Calculations with r2SCAN in GPAW are used to identify which of 10 films with (001) faces has a surface energy of 2.136 J/m², within 0.070 J/m². The candidates are treated one at a time.

The table below gives, for each candidate, the mean nearest-neighbour distance from earlier calculations.

\begin{tabular}{lrrr}
\hline
candidate & crystal structure & film & mean nearest-neighbour distance (Å) \\
\hline
PdPtAs4(001) & P2\_1/c & 6.0 Å & 2.40 \\
MoB(001) & Cmcm & 7.7 Å & 2.04 \\
ZrN(001) & rock salt & 9.1 Å & 2.20 \\
Pt(001) & fcc & 9.9 Å & 2.76 \\
BaSe(001) & rock salt & 16.7 Å & 3.29 \\
TiCu2(001) & Cmcm & 6.5 Å & 2.56 \\
In3Ru(001) & P4\_2/mnm & 10.9 Å & 2.67 \\
BaS(001) & rock salt & 12.9 Å & 3.15 \\
TiC(001) & rock salt & 6.4 Å & 2.13 \\
Ge(001) & Pm-3m & 13.5 Å & 2.64 \\
\hline
\end{tabular}

Within films with (001) faces, earlier results show a lower surface energy mostly accompanying a larger mean nearest-neighbour distance, which guides the selection.

The search begins with PdPtAs4(001), which gives 0.899 J/m². This is too low, so a crystal with a smaller mean nearest-neighbour distance is taken next: MoB(001), whose mean nearest-neighbour distance is 2.04 Å. It gives 3.585 J/m². A straight line through the last two results puts the target at a mean nearest-neighbour distance of about 2.23 Å. Of the remaining candidates, ZrN(001) comes nearest (2.20 Å), and it gives 1.618 J/m². A straight line through the last two results puts the target at a mean nearest-neighbour distance of about 2.16 Å. Of those left, TiC(001) comes nearest (2.13 Å), and it gives 1.818 J/m². After four runs, no crystal satisfying the criterion has been found. The results obtained and the rule that directed the search indicate a mean nearest-neighbour distance in the range from 2.04 Å to 2.13 Å for the wanted crystal. No candidate that has not yet been tried lies in this range. The nearest value recorded is 1.818 J/m², for TiC(001).